Which of 13 crystals of space group P4/mmm has a Debye temperature of 302.1 K, within 20.0 K? We calculate the Debye temperature for one candidate at a time, with PET-MAD-S 1.6 in UPET 0.3.1. Each candidate comes with a known mean atomic mass, listed below.

| candidate | mean atomic mass (u) |
|---|---|
| YGaN2 | 47 |
| TaNbGe2 | 105 |
| ZrHfSi2 | 81 |
| TiTaRu2 | 108 |
| BaYSe2F | 81 |
| ZrSiN2 | 37 |
| RbWN2F | 63 |
| TaWGe4 | 109 |
| Sr2VGaO6 | 39 |
| Li3TlTe2Se | 80 |
| ZrInN2 | 59 |
| Ta2NbRu3 | 126 |
| MoTeO6 | 40 |

Among crystals of space group P4/mmm, a higher mean atomic mass mostly goes with a lower Debye temperature, as earlier results show. This guides our next pick. The search begins with ZrInN2, at a Debye temperature of 548.2 K. We need a lower value, so we move to a higher mean atomic mass. TaNbGe2 has 105 u and gives 297.8 K. This is within the tolerance of the target, and the search stops after two runs.